Finding a crystal with a chosen work function among films that contain oxygen

The task is to find a crystal among 10 films that contain oxygen whose work function is 2.74 eV. A deviation of 0.10 eV is allowed. We calculate one candidate after another with LDA in SIESTA.

For each candidate, the mean nearest-neighbour distance is already known from previous calculations. The table collects them.

| candidate | crystal structure | film | mean nearest-neighbour distance (Å) |
|---|---|---|---|
| Ca2CuO3(001) | Immm | 18.1 Å | 2.029 |
| RuO2(100) | – | 9 Å, O at the surface | 1.905 |
| TiNbO4(100) | – | 10 Å, O at the surface | 1.915 |
| Mg2ZnSnO4(001) | – | 12 Å, Sn at the surface | 2.084 |
| BaHfO2(11-20) | R3m | 7.3 Å | 2.113 |
| Ca4SbPO(100) | I4mm | 6.8 Å | 2.494 |
| TiO(10-10) | P-62m | 7.1 Å | 1.994 |
| SbO2(100) | C2/c | 8.7 Å | 2.009 |
| CuO(101) | P4_2/mmc | 12.6 Å | 1.868 |
| NbO(110) | Pm-3m | 6.9 Å | 1.978 |

Among films that contain oxygen, a larger mean nearest-neighbour distance mostly goes with a smaller work function. This is known from earlier results. It guides the choice of candidates. First comes BaHfO2(11-20). The calculated work function is 1.41 eV. We are below the target. Next is NbO(110), with a smaller mean nearest-neighbour distance of 1.978 Å. Its result is 2.80 eV. This crystal meets the tolerance. The search ends after two runs.